# Screening crystals that contain iodine for a target elastic constant C13

Question: which of 13 crystals that contain iodine has an elastic constant C13 of 16 GPa, within 1 GPa? The elastic constant C13 is calculated for one candidate at a time with PET-MAD-S 1.6 in UPET. Mean nearest-neighbour distance of each candidate, from earlier calculations:

| candidate | mean nearest-neighbour distance (Å) |
|---|---|
| RbSr2AsI2 (P-6m2) | 3.3549 |
| ScV2IN2 (P-6m2) | 2.1461 |
| Hg2AsI (R3m) | 2.6890 |
| Cd2SbI (P4/mmm) | 3.0646 |
| Ag3SI (R3) | 2.6420 |
| CaAg2IN (P4/mmm) | 2.4908 |
| NaSnIBr2 (P4/mmm) | 3.1517 |
| NaSr2SiI (P4mm) | 3.0423 |
| Zr2Ge2PI (P4mm) | 2.7330 |
| Li4AgI5 (I4/mmm) | 2.9827 |
| NaAgIBr (R3m) | 2.9692 |
| Li4AgI5 (R-3m) | 3.0017 |
| NaCaLaI6 (P312) | 3.1556 |

For crystals that contain iodine, mean nearest-neighbour distance and elastic constant C13 have mostly moved in opposite directions in earlier results: a larger mean nearest-neighbour distance, a lower elastic constant C13. Candidates are picked accordingly.

1. The first candidate, NaSr2SiI, gives 1 GPa.
2. Being below the target, this result points to a crystal with a smaller mean nearest-neighbour distance. Zr2Ge2PI, whose mean nearest-neighbour distance is 2.7330 Å, gives 20 GPa.
3. Since the value is above the target, Li4AgI5 (I4/mmm) follows, with its larger mean nearest-neighbour distance of 2.9827 Å. It gives 16 GPa.

That matches the target within tolerance. The search ends with this crystal.